Which of 10 crystals that contain calcium has a Young's modulus of 145 GPa, within 6 GPa? Candidates are calculated one at a time with MACE-MPA-0 in MACE. For each candidate, the formation energy has been calculated before. These values are summarised in the table that follows.

| candidate | structure | formation energy (eV/atom) |
|---|---|---|
| CaZrAl2O6 | P4/mmm | -3.0337 |
| Ca3Li3SbAsP | P-6 | -0.9819 |
| Ca2ScRuO6 | C2/m | -2.6115 |
| Rb2Ca2SbAs | P4mm | -0.8289 |
| CaCu2SnSe4 | I-42m | -0.6461 |
| CaSeO4 | P6_222 | -1.8218 |
| Ba3CaSb2O | P4/mmm | -1.1905 |
| SrCaSb4O12 | P-31m | -2.0978 |
| SrCa2PbO | P4/mmm | -1.5669 |
| CaSnO3 | R-3 | -2.4239 |

We rely on a trend found in earlier results for crystals that contain calcium. A higher formation energy there mostly comes with a lower Young's modulus. This trend informs which candidate to try. The first calculation, for CaSeO4, gives 73 GPa. The result is below the target. A lower formation energy is chosen next: CaSnO3, with -2.4239 eV/atom, which gives 145 GPa. This crystal is the one that was sought. Its value matches the target of 145 GPa within the tolerance.